The aim is to find the pressure at which the minimum direct gap of KAgBr2 (P-3m1) reaches 2.71 eV, within 0.01 eV. This is determined by calculations with TPSS in Quantum ESPRESSO 7.5. The crystal structures were relaxed beforehand with r2SCAN, a different method from the one used for these values. Calculations can be carried out only at the following settings: 0, 1, 2 and 3 GPa.

Starting at 0 GPa, the calculation gives 2.61 eV. The value from the first run was too low, and that run already used an extreme setting. So the search can only go one way. 1 GPa comes next and gives 2.66 eV. The straight line through the two most recent points crosses the target at about 2.0 GPa. A run at 2 GPa, the nearest available setting, gives 2.71 eV. As this is within the tolerance of the target value, no further runs were made. The search required three runs.